## Data for BaSi2 (CdI2 type): density of states near the Fermi level against share of Ba replaced by Ta

Sought: the share of Ba replaced by Ta that gives BaSi2 (CdI2 type) a density of states near the Fermi level of 0.44 states/eV per atom, within 0.01 states/eV per atom. All runs were made with PBEsol in the unnamed code. No settings other than 0, 5.56, 11.11 and 16.67 % were considered in the calculations.

The search is started at 16.67 %, where 0.48 states/eV per atom is obtained. The extreme setting used first gave too high a value. Consequently, only the settings on one side were left to be tried, and the run with 5.56 % followed, yielding 0.41 states/eV per atom. The target is estimated at about 10.3 % by a straight line through the two latest runs. The nearest setting that can be used is 11.11 %, and it gives 0.44 states/eV per atom. The deviation from the target is within the tolerance. The search was therefore closed.

For reference, all runs are collected below in the order in which they were performed.

| share replaced (%) | DOS within 0.4 eV of the Fermi level (states/eV per atom) |
|---|---|
| 16.67 | 0.48 |
| 5.56 | 0.41 |
| 11.11 | 0.44 |